Finding the biaxial strain in the (0001) plane for a set density in Ti (hcp)

Here, PBEsol calculations in CP2K 2026.2 locate the biaxial strain in the (0001) plane that gives Ti (hcp) a density of 4.77 g/cm³ to within 0.01 g/cm³. Only the settings -1, -0.5, 0, +0.5 and +1 % are available for this search.

The search begins at 0 %, which yields 4.74 g/cm³.

The current value is too low. It is known that stretching a crystal usually lowers its density. This points the search to -0.5 %, and the run there gives 4.77 g/cm³.

This meets the target of 4.77 g/cm³ within the tolerance, so no further run follows.